**Searching single layers for a target electron affinity**

We look for a crystal with an electron affinity of 5.14 eV, give or take 0.04 eV, among 8 single layers. The electron affinity is computed for one candidate after another, with r2SCAN in GPAW 26.7.0. The crystal structures used here had been relaxed beforehand with PBE. Earlier calculations give the band gap of each candidate, listed below.

| candidate | band gap (eV) |
|---|---|
| TaNbSe2O2 | 0.161 |
| ZrHf2TeSe3S2 | 0.451 |
| MnBi2Se4 | 0.974 |
| MnBi2S4 | 1.246 |
| ZrSe2 | 0.823 |
| MnBi2Te4 | 1.057 |
| Mo3Se2S4 | 1.673 |
| Bi2Se2S | 1.204 |

Earlier results for single layers show that those with a larger band gap mostly have a smaller electron affinity, which helps choose where to look next. We start with TaNbSe2O2, which gives an electron affinity of 6.02 eV. Being too high, this points towards a larger band gap. The candidate ZrSe2, with a band gap of 0.823 eV, gives 5.15 eV. With that, the crystal we were after is found, after two runs.